### Which of the crystals of space group P-4m2 has the wanted maximum zone-centre phonon frequency without LO shift

The question is which of these 11 crystals of space group P-4m2 has a maximum zone-centre phonon frequency without LO shift of 345.38 cm⁻¹, within 20.00 cm⁻¹. The maximum zone-centre phonon frequency without LO shift is calculated with PET-OMat-S in UPET, one candidate at a time. Every candidate has a known mean atomic mass, shown in the following table.

| candidate | mean atomic mass (u) |
|---|---|
| KLiHfN2 | 50.51 |
| TiTa3Co8 | 88.52 |
| MgZnO2 | 30.42 |
| MnAl2FeSn2 | 67.03 |
| Zr2CuAgSi4 | 58.28 |
| NbAlO4 | 30.65 |
| HfGe2Sn | 110.61 |
| ZnSnSb2 | 106.90 |
| Ba3Sr3Pb2S2 | 115.34 |
| MnCoNi3Pd3 | 76.15 |
| Al2Co2CuRh | 56.38 |

In earlier results for crystals of space group P-4m2, the mean atomic mass and the maximum zone-centre phonon frequency without LO shift mostly move in opposite directions. A higher mean atomic mass therefore points to a lower maximum zone-centre phonon frequency without LO shift, and that guides the choice.

I started with MgZnO2 and got a maximum zone-centre phonon frequency without LO shift of 591.63 cm⁻¹. The last result lies above the target. Going to a higher mean atomic mass, the choice is MnAl2FeSn2 with 67.03 u, giving 303.26 cm⁻¹. A linear estimate from the last two points places the target near a mean atomic mass of 61.68 u. The nearest candidate left is Zr2CuAgSi4 (58.28 u), which gives 338.45 cm⁻¹. The value is acceptably close to 345.38 cm⁻¹, which makes this crystal the answer.